# Screening of crystals that contain nickel for a chosen value of the mean nearest-neighbour distance

Which of 11 crystals that contain nickel reaches a mean nearest-neighbour distance of 2.7705 Å within 0.0300 Å? I address this with PBEsol calculations in VASP, one candidate after another. The following table lists the mean atomic mass of all candidates, which is known beforehand.

```
candidate          structure  mean atomic mass (u)
Co3NiSiGe                 Pm                    56
CdFeNiPb                P4mm                   109
NiBiO3      cubic perovskite                    63
NiAu2Sn              Heusler                   143
CsNdNi4As4              C2/m                    81
FeNiB2                 I-4m2                    34
ZnNiCuAu               F-43m                    96
LaNi2                 P6/mmm                    85
AlNiCu                  Imm2                    50
V2CoNiSi2              P-4m2                    46
FeCoNi2                F-43m                    58
```

For crystals that contain nickel, earlier results indicate that the mean nearest-neighbour distance is mostly larger where the mean atomic mass is higher. This guides my choice. I begin with CsNdNi4As4 and find a mean nearest-neighbour distance of 2.4901 Å. With the result below the target, I move to CdFeNiPb, whose mean atomic mass of 109 u is higher. The calculation gives 2.7290 Å. Since the value is too low, the next candidate should have a higher mean atomic mass. I take NiAu2Sn (143 u), which yields 2.7772 Å. The value agrees with 2.7705 Å within the tolerance, so this crystal is the answer to the search.